YFe2Si2 (I4/mmm): the biaxial strain in the (001) plane is sought at which the density of states near the Fermi level equals 0.97 states/eV per atom within 0.01 states/eV per atom. Runs use PW91 in SIESTA 5.4.2. The crystal structures were relaxed beforehand with PBEsol. Runs are available only at -1, 0, +1 and +2 %.

At 0 % the result is 0.91 states/eV per atom. This is below the target. To find which way to go, a second run follows at +1 %. It gives 0.85 states/eV per atom. The last two runs, joined by a straight line, put the target near −1.0 %. The run at −1 %, the closest setting available, gives 0.97 states/eV per atom. This is within tolerance. The search ends.